Using PBEsol in VASP, I calculate the volume per atom of one candidate at a time until one of 14 crystals that contain platinum reaches 14.206 Å³, within 0.600 Å³.

For every candidate I already know the mean atomic mass, as the following table shows.

\begin{tabular}{lrr}
\hline
candidate & structure & mean atomic mass (u) \\
\hline
Cu2PtRh & I-4m2 & 106.3 \\
PtPb4 & Ccce & 204.8 \\
Be5Pt & F-43m & 40.0 \\
Al8Pt3Ru5 & Pm-3m & 81.7 \\
HoPtBi & P4\_2/mmc & 189.7 \\
CuPtSeO & R3m & 88.4 \\
CdPd2Pt & C2/m & 130.1 \\
ScZrPt4 & F-43m & 152.8 \\
Pd2Pt2SiGe & P-6m2 & 117.3 \\
Fe3Ni2Pt & P3m1 & 80.0 \\
CrFePdPt & Pmm2 & 102.3 \\
Al6Co2Pt2RhRu & I4mm & 72.8 \\
Co3NiCu5Pt & P4mm & 74.8 \\
PtReTe2S2 & Imm2 & 116.8 \\
\hline
\end{tabular}

Within crystals that contain platinum, the earlier data show that a higher mean atomic mass usually means a larger volume per atom. This guides which crystal I look at next.

I begin the search with Al8Pt3Ru5 and obtain a volume per atom of 13.374 Å³. Since the value is too low, I choose a crystal with a higher mean atomic mass, namely CuPtSeO at 88.4 u. Its result is 13.985 Å³. So this is the crystal the search was after, and I stop here.